The task is to find the pressure for which the mean nearest-neighbour distance of ZnHgSe2 (P3m1) equals 2.46 Å, allowing 0.01 Å. Runs are done with r2SCAN in VASP. Calculations are limited to the settings 0, 1.5, 3 and 4.5 GPa.

At 0 GPa the result is 2.52 Å.

The result is too high, and pressure usually brings the atoms closer together. Moved to 1.5 GPa accordingly, which gives 2.50 Å.

A straight line through the last two runs reaches the target at about 4.5 GPa. Nearest available setting is 4.5 GPa, which gives 2.46 Å.

Inside the tolerance, so search finished. Total: three runs.